Finding the biaxial strain in the (001) plane at which Zr3Hf2O10 (I4/mmm) reaches a chosen density

This part asks at which biaxial strain in the (001) plane the density of Zr3Hf2O10 (I4/mmm) comes to 7.83 g/cm³, with a tolerance of 0.01 g/cm³. To answer this, calculations were run with PBE in VASP. It should be kept in mind that runs are possible only at 0, +0.75, +1.5 and +2.25 %.

At 0 %, the first calculation gives 7.92 g/cm³. The current result is too high. From physics it is known that stretching a crystal usually lowers its density. Following this, the next run used +1.5 % and gave 7.73 g/cm³. Following a straight line through the last two points, the target should be reached at about +0.71 %. At +0.75 %, the closest setting available, the result is 7.82 g/cm³. Since this lies within the tolerance, no further runs are needed.

For reference, the runs described so far are summarised below in the order in which they were done.

\begin{tabular}{lr}
\hline
strain (\%) & density (g/cm³) \\
\hline
0 & 7.92 \\
1.5 & 7.73 \\
0.75 & 7.82 \\
\hline
\end{tabular}